**Targeting a given band gap within crystals that contain zirconium**

Target: a band gap of 2.0 eV within 0.2 eV, among 10 crystals that contain zirconium. Each candidate was calculated individually with HSE06 using VASP. Atomic positions and cell parameters were taken from earlier relaxations with r2SCAN. Each candidate is listed below with its mean atomic mass, which was available before the search.

| candidate | structure | mean atomic mass (u) |
|---|---|---|
| Zr2HfTiN2 | Amm2 | 72.8 |
| SrZrAl2O6 | R32 | 32.9 |
| ZrHfSn2O8 | Pm | 52.9 |
| Zr2GeSnO8 | I-4 | 41.8 |
| ZrSe2 | I4_1/amd | 83.1 |
| ZrPdSi | Pnma | 75.2 |
| ZrZnCu2Se4 | Aem2 | 74.9 |
| CaZrPb2O6 | P4mm | 64.2 |
| Ba2ZrHfO6 | Fm-3m | 64.0 |
| Ba2Sr2ZrHf3O12 | P-1 | 63.4 |

Among crystals that contain zirconium, a higher mean atomic mass has mostly gone with a smaller band gap in earlier results, and the selection was made accordingly.

The first candidate is SrZrAl2O6, with a band gap of 5.0 eV. To lower the result, a candidate with a higher mean atomic mass was selected: ZrHfSn2O8, with 52.9 u. It gives 4.6 eV. The result is too high. The next candidate, Zr2HfTiN2, has a higher mean atomic mass (72.8 u) and gives 0.0 eV. Linear estimate: a mean atomic mass of about 64.1 u. Nearest remaining candidate: Ba2ZrHfO6, with 64.0 u. Result: 4.9 eV. A straight line through the last two results puts the target at a mean atomic mass of about 69.2 u. Of the remaining candidates, CaZrPb2O6 (64.2 u) comes nearest and gives 2.1 eV. This crystal is the one sought, and the search ends after five runs.